Adjustment of biaxial strain in the (001) plane to set the minimum direct gap of SiO2 (rutile)

Calculations with PBE0@PBE in GPAW were used to find the biaxial strain in the (001) plane giving SiO2 (rutile) a minimum direct gap of 8.12 eV, within 0.02 eV. The crystal structures had been relaxed with PBEsol beforehand. The set of settings was fixed in advance at -0.75, 0, +0.75 and +1.5 %, so runs could be made at these values only.

The search began at 0 %, which gave 8.26 eV.

Too high so far. One run alone could not show the direction, and a second was made at +0.75 %, with 8.13 eV.

With this the target was reached within the tolerance. The search took two runs in total.